For TiNbMoSi6 (P2), the biaxial strain in the (001) plane giving a mean nearest-neighbour distance of 2.531 Å (within 0.004 Å) is determined by PBEsol calculations in VASP. Runs can be made at -1.2, 0, +1.2 and +2.4 % and at no other settings.

A first run at +2.4 % gives 2.578 Å. The current value is too high, and stretching a crystal usually moves its atoms apart. The search therefore moves to +1.2 %, which yields 2.555 Å. A linear estimate from the last two runs gives about -0.1 %. The closest setting available is 0 %, which yields 2.530 Å. This is within tolerance of the target, 2.531 Å, and the search ends after three runs.